This memo tracks a search on InBSbN (P3m1). The biaxial strain in the (0001) plane is varied until the volume per atom is 16.465 Å³ within 0.060 Å³. All runs use LDA in Quantum ESPRESSO. The run grid is fixed at -1.2, 0, +1.2 and +2.4 %. Points between these settings cannot be run.

First run, at 0 %: 16.608 Å³. The value so far is too high. Since stretching a crystal usually gives it more volume, the next setting is -1.2 %. It gives 16.283 Å³. The target 16.465 Å³ sits between the results for -1.2 % and 0 %. These settings are neighbours, and no setting lies between them. Neither result is within the tolerance. Best result: 16.608 Å³, from 0 %. Estimated crossing point on a straight line: about -0.5 %.